The study seeks the strain along [010] under uniaxial stress at which MnCr2S4 (C2/m) has a density of 4.299 g/cm³, within 0.006 g/cm³. We run PBEsol in GPAW to find it. Runs are available at -1.2, 0, +1.2 and +2.4 % and at no other setting.

The search begins at +2.4 %, which gives 4.255 g/cm³. With the value too low, the study turns to the side that the physics favours, because stretching a crystal usually lowers its density. It runs 0 % and obtains 4.313 g/cm³. Because 0 % and +2.4 % give values on either side of the target, we calculate at +1.2 %, between them. It gives 4.284 g/cm³. Settings 0 % and +1.2 % are neighbours, and their results enclose the target of 4.299 g/cm³. Neither result lies within the tolerance, so the search stops without a match. The nearest result belongs to 0 % (4.313 g/cm³), and a straight line between the two reaches 4.299 g/cm³ at roughly +0.6 %.